Goal: find the strain along [0001] under uniaxial stress at which Co2NiRhP2 (P-62m) has a maximum atomic spin moment of 0.425 μB, give or take 0.010 μB. Method: PBE in the unnamed code. The runs are limited to the following settings: -1, 0, +1 and +2 %.

Starting point 0 %, result 0.452 μB. The value is above the target, but one run says nothing about the slope. A second run at +2 % gives 0.555 μB. The last step went the wrong way, so next is -1 %, on the other side. It gives 0.392 μB. Between -1 % and 0 % there is no other setting, and the target of 0.425 μB sits between their results. Neither is within the tolerance. The nearer one is 0 %, giving 0.452 μB. Drawing a straight line between the two gives about -0.5 % for the target.